### Crystals of space group Pm that contain oxygen: selection by band gap

The aim is to find, among 16 crystals of space group Pm that contain oxygen, one with a band gap of 1.608 eV within 0.200 eV. Candidates are calculated one at a time with PBEsol in the unnamed plane-wave code. The table below lists the formation energy for each candidate, taken from earlier calculations.

| candidate | formation energy (eV/atom) |
|---|---|
| Y2Au2S3O | -1.48 |
| CaCdBi4O12 | -1.07 |
| Al2Cu2S3O | -0.99 |
| HfTi2GeO8 | -2.77 |
| LaLu2YO6 | -3.51 |
| CdCo3O4 | -0.66 |
| La2LuYO6 | -3.50 |
| TaNbSb2O10 | -2.01 |
| Zr2HfGeO8 | -2.89 |
| Ta3VO10 | -2.72 |
| YCd2BiBr2O4 | -1.69 |
| Nb2VWO8 | -2.40 |
| Mg2ZnCuO4 | -1.74 |
| GdLu4Y3O12 | -3.55 |
| Li4Zn2SiGeO8 | -2.13 |
| La2LuAlO6 | -3.32 |

The choice is guided by earlier results for crystals of space group Pm that contain oxygen: in these, a higher formation energy mostly accompanies a smaller band gap.

The calculation for La2LuAlO6, the first candidate, gives a band gap of 3.255 eV. The result exceeds the target, so the search turns to a higher formation energy. With Li4Zn2SiGeO8, whose formation energy is -2.13 eV/atom, the value is 3.462 eV. Against the rule of thumb, Li4Zn2SiGeO8 lies further from the target. Other factors besides the formation energy evidently play a part, and the search goes on. Since the result is too high, Al2Cu2S3O is chosen next for its higher formation energy of -0.99 eV/atom. The result is 0.685 eV. Drawing a straight line through the two latest results gives a formation energy of about -1.37 eV/atom. Y2Au2S3O, with -1.48 eV/atom, is closest among those left and yields 1.577 eV. With the target at 1.608 eV, this result is close enough, and the search concludes with this crystal.